The question is which strain along [001] under uniaxial stress brings the volume per atom of TiRu (CsCl type) to 14.103 Å³ within 0.010 Å³. It is answered by runs with LDA in SIESTA 5.4.2. Results can be obtained at 0, +1, +2 and +3 % only.

A first calculation at 0 % yields 13.895 Å³. So far the value is too low. It is known that stretching a crystal usually gives it more volume. This points to +1 % as the next setting. The result is 13.970 Å³. A linear estimate from the last two runs puts the target at about +2.8 %. The closest setting on offer is +3 %. It gives 14.102 Å³. This meets the target of 14.103 Å³. The search took three runs.